# Search among crystals that contain tellurium by band gap

This section searches 11 crystals that contain tellurium for one with a band gap of 0.835 eV, within 0.060 eV, calculating one candidate at a time with PBEsol+U in VASP 6.6.1. Before these calculations, all structures had been relaxed with r2SCAN.

Known values of mean atomic mass for all candidates:

| candidate | structure | mean atomic mass (u) |
|---|---|---|
| Hg6Te3Se2S | P3m1 | 148 |
| ZnTe | zinc blende | 96 |
| Li2AlInTe4 | I-4 | 83 |
| Zn4TeSe2S | Cm | 72 |
| BeTe | zinc blende | 68 |
| ZnCdTe2 | Pmn2_1 | 108 |
| Mn2TeSe | P4/mmm | 79 |
| ZnCdHgTe3 | Imm2 | 127 |
| AlInCu2Te4 | I-4 | 97 |
| AlInAg2Te4 | I-4 | 108 |
| ZnBeTe2 | P-4m2 | 82 |

Among crystals that contain tellurium, a higher mean atomic mass has mostly gone with a smaller band gap in earlier results, and the search uses this as a guide.

The first candidate is Hg6Te3Se2S, with a band gap of 0.000 eV. The next candidate, ZnCdTe2, has a lower mean atomic mass (108 u), as the last result was too low. It gives 0.859 eV. This is the crystal that was looked for, and the search ends here.